Screening of crystals of space group Cm for a specified band gap

The aim was to find, among 10 crystals of space group Cm, a crystal whose band gap equals 5.61 eV to within 0.10 eV. Each candidate was calculated in turn using HSEsol in VASP. Structural relaxation had been performed separately, using PBEsol, before the properties were calculated.

The mean atomic mass, which is already known for every candidate, is listed below.

| candidate | mean atomic mass (u) |
|---|---|
| Ge2SnSe3 | 83.48 |
| Ge3TeSeS | 76.09 |
| YSc2AlN4 | 32.73 |
| ZrWMoO8 | 45.36 |
| Sc2SiSnO7 | 31.70 |
| Zn6Te5Se | 92.44 |
| Na3Cu5O4 | 37.56 |
| Al3Ga2InP6 | 43.42 |
| RbKSe3 | 72.30 |
| Al3Ga2In3P8 | 50.79 |

The selection relied on a trend seen in earlier results for crystals of space group Cm, in which a higher mean atomic mass usually accompanies a smaller band gap.

1. The first candidate, YSc2AlN4, gave a band gap of 1.34 eV.
2. The result lies below the target. The next candidate, Sc2SiSnO7, has a lower mean atomic mass (31.70 u) and gave 5.67 eV.

This crystal thus satisfies the target of 5.61 eV and concludes the search.